The thickness of a hydrogen-capped film with (001) faces needed for a chosen minimum direct gap in Ge (diamond)

Target: a minimum direct gap of 2.323 eV for Ge (diamond), with a tolerance of 0.050 eV. We vary the thickness of a hydrogen-capped film with (001) faces and calculate each case with r2SCAN in the unnamed code. The available runs are at 4.3, 5.8, 7.2 and 8.6 Å only.

At 7.2 Å the result is 1.898 eV.

Too low, and with a single point the direction is unclear. A second run at 5.8 Å gives 2.344 eV.

That meets the target: 5.8 Å, with 2.344 eV, after two runs.